Candidates are drawn from 11 films with (110) faces that contain sulfur, and for each in turn the electron affinity is calculated with PBE in GPAW. The aim is a value of 4.390 eV, within 0.090 eV. Values of the mean nearest-neighbour distance from earlier calculations are given for each candidate in the table below.

```
candidate    crystal structure    film  mean nearest-neighbour distance (Å)
NaS2(110)                I-42d  10.3 Å                               2.3263
CuBS2(110)               I-42d   5.3 Å                               1.9621
YPbPS(110)              P4/mmm   8.7 Å                               2.8250
BeS(110)           zinc blende  10.3 Å                               2.0712
Li2S(110)         antifluorite   6.0 Å                               2.4159
ZnS(110)           zinc blende  15.4 Å                               2.3231
SrS(110)             rock salt  16.9 Å                               2.9597
Pb2SeS(110)             P4/mmm  12.2 Å                               2.7947
LiGaS2(110)              I-42d   8.0 Å                               2.2927
AgGaS2(110)              I-42d   8.2 Å                               2.3331
BaS(110)             rock salt  11.4 Å                               3.1127
```

Earlier results for films with (110) faces that contain sulfur show that those with a larger mean nearest-neighbour distance mostly have a smaller electron affinity. This guides the choice of candidate.

The first calculation, for NaS2(110), yields 3.625 eV. The value lies below the target, so CuBS2(110), whose mean nearest-neighbour distance of 1.9621 Å is smaller, is calculated next, giving 4.389 eV. This crystal meets the target within the tolerance and is the one sought, found after two runs.